# Selection of a crystal of prescribed minimum direct gap from crystals of three elements

Objective: one of 17 crystals of three elements with a minimum direct gap of 7.483 eV, to within 0.200 eV. Method: WC in Elk, one candidate per run. All structures had been relaxed with PBEsol prior to these calculations.

The candidates and their known mean atomic mass:

```
candidate                 mean atomic mass (u)
ZrSeO (half-Heusler)                        62
Li3NbS4 (P-43m)                             30
BaLiBi (P-6m2)                             118
KYO2 (R-3m)                                 40
AlBAs2 (P-4m2)                              47
KZnF3 (cubic perovskite)                    32
GaInN2 (R-3m)                               53
Pb6SeS5 (P-3m1)                            124
KMgF3 (cubic perovskite)                    24
MgZn2O3 (I-4m2)                             34
Ba2AsCl (R-3m)                              96
VFeSb (half-Heusler)                        76
RbLaO2 (R-3m)                               64
TiNiGe (half-Heusler)                       60
MgGeN2 (R3m)                                31
K2HF (P4/mmm)                               25
RbTlO2 (R-3m)                               80
```

Among crystals of three elements, previous calculations indicate that those with a higher mean atomic mass mostly have a smaller minimum direct gap, which is used to select the next candidate. Initial candidate: AlBAs2, with 0.585 eV. The last value lies below the target. Moving to a lower mean atomic mass, KMgF3 (24 u) is calculated, and 7.522 eV is obtained. This is the crystal that was sought, and the search ends.